The density of ZrO2 (P2_1/c) is to be brought to 6.17 g/cm³, within 0.01 g/cm³. The required biaxial strain in the (010) plane is found by runs with LDA, done in VASP. No settings other than -2.25, -1.5, -0.75 and 0 % can be used for the runs.

The search is started at 0 %. The result is 5.99 g/cm³. The present value is too low. The side to search is set by a known relation: stretching a crystal usually lowers its density. Accordingly −0.75 % is used. It yields 6.04 g/cm³. By a linear estimate, about −2.70 % is needed. This is rounded to −2.25 %. There, 6.17 g/cm³ is obtained. This lies within the tolerance of the target. The search is finished after three runs.

The runs are collected in the table below. They are given in the order in which they were carried out.

```
strain (%)  density (g/cm³)
0                      5.99
−0.75                  6.04
−2.25                  6.17
```